For MgAg2SnSe4 (I-42m), the biaxial strain in the (110) plane is varied until the in-plane stress comes to −0.51 GPa within 0.10 GPa. Runs use GPAW with PBEsol. Calculations can be run at -1.5, -0.75, +0.75 and +1.5 % and at no other settings.

Starting at +0.75 %, the result is 0.52 GPa. So far the value is too high. Given that more stretching needs more tensile stress, −0.75 % is run next and produces −0.51 GPa. With this result inside the tolerance, the search for −0.51 GPa is complete.